Finding the strain along [0001] under uniaxial stress at which ZnHgS2 (P3m1) reaches a target mean nearest-neighbour distance

Exercise: at which strain along [0001] under uniaxial stress does the mean nearest-neighbour distance of ZnHgS2 (P3m1) reach 2.4244 Å, within 0.0009 Å? Calculations with PBE in VASP 6.6.1 answer this. The search is restricted to -1.6, -0.8, 0, +0.8 and +1.6 %, since no other settings can be run.

The first run, at 0 %, gives 2.4193 Å.

So far the result is too low, and stretching a crystal usually moves its atoms apart. This points to +1.6 %, which gives 2.4289 Å.

Drawing a straight line through the last two points puts the target near +0.85 %. We run the nearest setting, +0.8 %, and get 2.4239 Å.

This is within the tolerance, and the search stops here, after three runs.